The question here is which of 11 crystals of the NiAs type has a heat capacity at 300 K of 25.79 J/(K·mol of atoms), within 0.10 J/(K·mol of atoms). We calculate the heat capacity at 300 K one candidate at a time with PET-OMAD-S in UPET 0.3.1.

To guide the choice we have the mean atomic mass for all candidates, as listed here.

| candidate | mean atomic mass (u) |
|---|---|
| CoSb | 90.3 |
| NiSb | 90.2 |
| PtPb | 201.1 |
| PtSn | 156.9 |
| PdSb | 114.1 |
| VP | 41.0 |
| BaO | 76.7 |
| CdS | 72.2 |
| AlRu | 64.0 |
| NbN | 53.5 |
| TiS | 40.0 |

For crystals of the NiAs type, earlier results suggest that a higher mean atomic mass mostly goes with a higher heat capacity at 300 K. That tells us which candidate to try.

We begin with TiS. The calculation gives 22.02 J/(K·mol of atoms). As the result falls short of the target, PdSb, with a higher mean atomic mass of 114.1 u, is calculated next and gives 24.79 J/(K·mol of atoms). A straight line through the two latest results crosses the target at a mean atomic mass of about 140.9 u. So we pick PtSn, with 156.9 u, and get 24.63 J/(K·mol of atoms). With PtSn we actually got further from the target, which the rule of thumb didn't predict. Clearly the mean atomic mass doesn't decide everything. With the value below the target, PtPb is tried next for its higher mean atomic mass of 201.1 u. The result is 25.81 J/(K·mol of atoms). That matches the target of 25.79 J/(K·mol of atoms), and we can stop after four runs.